Finding a crystal with a set volume per atom among crystals of three elements

Of 11 crystals of three elements, we looked for one with a volume per atom of 14.114 Å³ to within 0.400 Å³, calculating the volume per atom with r2SCAN in the unnamed code for one candidate at a time.

The known mean atomic mass of all candidates is given below.

| candidate | structure | mean atomic mass (u) |
|---|---|---|
| Sr3LaSi8 | R32 | 52.2 |
| Si2GeC | P6_3mc | 35.2 |
| NbPbO3 | cubic perovskite | 69.6 |
| Ge3SnC4 | R-3m | 48.1 |
| Y3InO6 | R3 | 47.8 |
| VGa3O7 | R3m | 33.8 |
| Nb5Al2C3 | R-3m | 55.5 |
| HgPbS2 | P-4m2 | 118.0 |
| InB3N4 | P3m1 | 25.4 |
| BaZn3O4 | Cmmm | 49.7 |
| Hf2GaC | R-3m | 109.7 |

Earlier results for crystals of three elements showed that those with a higher mean atomic mass mostly had a larger volume per atom, and this guided the choice.

For the first candidate, InB3N4, the volume per atom came out as 7.959 Å³. To bring the value up, we picked Nb5Al2C3, with a higher mean atomic mass of 55.5 u, and obtained 13.890 Å³. This crystal was the one sought, which ended the search.